This memo records a search for the thickness of a film with (11-20) faces at which TaWC (P3m1) reaches a surface energy of 3.998 J/m², give or take 0.001 J/m². All runs use r2SCAN+rVV10 in the unnamed code. For this check, calculations are possible at 4.6, 6.1, 7.7 and 9.2 Å only, and I cannot add intermediate settings.

At 9.2 Å the result is 4.016 J/m². The first run was at the end of the setting range, and its value was too high. With only one direction left, I moved to 6.1 Å, which gave 3.996 J/m². Somewhere between 6.1 Å and 9.2 Å the result should pass the target. At 7.7 Å, inside that range, I get 3.998 J/m². This is close enough to the target of 3.998 J/m², and the search ends after three runs.

The table below lists every run described above, in the order I made them.

\begin{tabular}{lr}
\hline
thickness (Å) & surface energy (J/m²) \\
\hline
9.2 & 4.016 \\
6.1 & 3.996 \\
7.7 & 3.998 \\
\hline
\end{tabular}